One of 12 crystals of three elements is wanted whose longitudinal speed of sound is 3.648 km/s within 0.200 km/s. The longitudinal speed of sound comes from SevenNet-0 runs in SevenNet 0.13.0, one crystal per run. Previous calculations provide the mean nearest-neighbour distance for each candidate, shown in the table.

```
candidate  structure  mean nearest-neighbour distance (Å)
FeHgPt2       P4/mmm                                2.676
MgSnAs2          R3m                                2.621
Zn2TeS          P3m1                                2.458
SrMgO4        P2_1/c                                1.758
CoWGe          P-62m                                2.407
Zr2SeN        P4/mmm                                2.518
FeNi2Pt         R-3m                                2.540
AlCuPd2         Pmmm                                2.598
Zr2TeC      P6_3/mmc                                2.532
Co7Rh3Ru2       P321                                2.525
Ti3VO8            Cm                                1.855
MgSiN2         I-42d                                1.850
```

The mean nearest-neighbour distance serves as a guide here, since earlier results for crystals of three elements show that a larger mean nearest-neighbour distance mostly comes with a lower longitudinal speed of sound.

Starting with AlCuPd2, the longitudinal speed of sound comes out at 4.763 km/s.

Above the target. Next is FeHgPt2, whose mean nearest-neighbour distance is larger at 2.676 Å, with a result of 3.001 km/s.

The linear estimate is a mean nearest-neighbour distance of about 2.647 Å. Of the remaining candidates, MgSnAs2 comes closest with 2.621 Å, and it gives 3.666 km/s.

This is the crystal that was looked for. Total: three runs.